Finding the biaxial strain in the (100) plane that gives SrCaTiSnO6 (I-4) a target band gap

We want the band gap of SrCaTiSnO6 (I-4) to come to 2.828 eV, give or take 0.007 eV, and we look for the biaxial strain in the (100) plane that does this. Each run is an LDA calculation in SIESTA 5.4.2. Keep in mind that the structures were not relaxed with the same method: the relaxation was done with PBE. We can only run the calculation at the following settings: -1.5, -1, -0.5 and 0 %.

The starting run at -0.5 % comes out at 2.776 eV. We are below the target and need a second point to find the direction. At -1.5 % the result is 2.844 eV.

Between -1.5 % and -0.5 % the result crosses the target, so we go to -1 % and obtain 2.810 eV. Between -1.5 % and -1 % there is no further setting to try, and neither of them comes within the tolerance of the target, even though 2.828 eV lies between their results. The closer one is -1.5 %, giving 2.844 eV. Drawing a straight line between the two results, the target is reached at about -1.26 %.